# Si2GeO6 (C2): finding the biaxial strain in the (001) plane that gives a target mean nearest-neighbour distance

The question addressed by these rigid-ion Morse calculations in LAMMPS 22 Jul 2025 is at which biaxial strain in the (001) plane the mean nearest-neighbour distance of Si2GeO6 (C2) equals 1.6111 Å, within a tolerance of 0.0006 Å. Only the settings -1.5, 0, +1.5 and +3 % were available for the runs.

We start at 0 %, where the calculation yields 1.6099 Å. At this point the result is too low. It is known that stretching a crystal usually moves its atoms apart. This points the search toward +1.5 %, where the value is 1.6129 Å. Both neighbouring settings, 0 % and +1.5 %, miss the tolerance, although the target of 1.6111 Å lies between their results. The search therefore reports 0 % as the closest, with 1.6099 Å. Interpolating linearly between the two results gives an estimate of about +0.6 %.